Among 9 crystals that contain strontium, one with a Young's modulus of 85 GPa within 5 GPa is searched for. Each candidate is calculated in turn with MACE-MPA-0 using MACE 0.3.16.

For each candidate, the formation energy from previous calculations is shown in the table below.

```
candidate     structure  formation energy (eV/atom)
BaSrTaInO6       I4/mmm                       -2.76
BaSr2Ti3O9         P3m1                       -3.27
Sr2Pd4SbAs2P       P4mm                       -0.77
Sr8Au5Pt3As8       Amm2                       -0.97
Sr3Zr2RuO9       P4/mmm                       -2.86
SrC2             I4/mmm                       -0.07
SrMnCoAs2         I-4m2                       -0.61
SrSc2NbO6        Pmc2_1                       -3.15
SrMgO2           P4/mmm                       -2.50
```

The choice is guided by a trend seen in earlier results for crystals that contain strontium: as the formation energy rises, the Young's modulus mostly falls.

A Young's modulus of 158 GPa is obtained for SrSc2NbO6, the first candidate. Too high. A higher formation energy is chosen next, that of Sr2Pd4SbAs2P (-0.77 eV/atom), which yields 69 GPa. A linear estimate from the last two results places the target near a formation energy of -1.20 eV/atom. The closest remaining candidate, Sr8Au5Pt3As8 at -0.97 eV/atom, yields 86 GPa. This matches 85 GPa within the tolerance, so the search is concluded with this crystal.